For CoSi2 (fluorite), the pressure is sought at which the Drude plasma energy equals 6.526 eV to within 0.010 eV. The runs are done with PBEsol in VASP. The available settings are limited to 0, 3, 6 and 12 GPa.

The search starts at 0 GPa, which gives 6.467 eV.

The starting setting lay at the limit of the range, and its value was below the target. All remaining candidates lay on one side of it. 3 GPa was tried next and gave 6.533 eV. The target of 6.526 eV is met within the tolerance, and the search is complete.